Which of 16 crystals that contain hafnium has an effective hole mass of 1.695 mₑ, within 0.100 mₑ? To answer this, the effective hole mass is computed with r2SCAN, using the unnamed plane-wave code, for one candidate at a time. Before these calculations, the structures had been relaxed with PBEsol.

Values of the band gap for the candidates are known from earlier calculations and are collected below.

| candidate | structure | band gap (eV) |
|---|---|---|
| Hf2Pb3S7 | I4/mmm | 0.905 |
| ZrHf2Si3N8 | P1 | 3.100 |
| Zr2Hf2GeO10 | R-3m | 2.862 |
| Cs4ZrHfIBr11 | Cm | 2.823 |
| Mg3ZrHf2O9 | P4/mmm | 1.471 |
| Ca4Zr3HfS12 | Pm | 0.800 |
| ZrHf3Se8 | Amm2 | 0.532 |
| Hf3Si3N8 | P-6 | 2.788 |
| Ca2ZrHfS6 | Pmc2_1 | 0.822 |
| MgHfTiO5 | Amm2 | 3.509 |
| SrSc2HfO6 | R32 | 3.537 |
| Zr4HfO10 | R-3m | 3.955 |
| ZrHf2N4 | R3m | 1.135 |
| Zr2Hf2SnO10 | R-3m | 3.401 |
| Ca4ZrHf3S12 | Pm | 0.840 |
| Ba2HfTiO6 | P4/mmm | 2.252 |

Earlier results for crystals that contain hafnium show that those with a larger band gap mostly have a larger effective hole mass. This guides the choice of candidates.

For the first candidate, MgHfTiO5, the calculated effective hole mass is 3.049 mₑ. Since the result is above the target, a crystal with a smaller band gap is chosen next. This is ZrHf2N4, whose band gap is 1.135 eV, and its result is 0.635 mₑ. The last two results, joined by a straight line, indicate a band gap of about 2.177 eV. The next candidate is therefore Ba2HfTiO6, whose band gap of 2.252 eV is closest, and the calculation gives 1.270 mₑ. A straight line through the last two results places the target at a band gap of about 3.000 eV. Of the remaining candidates, ZrHf2Si3N8 comes nearest, with 3.100 eV, and it gives 1.615 mₑ. This is close enough to the target of 1.695 mₑ, and the search among the crystals ends here.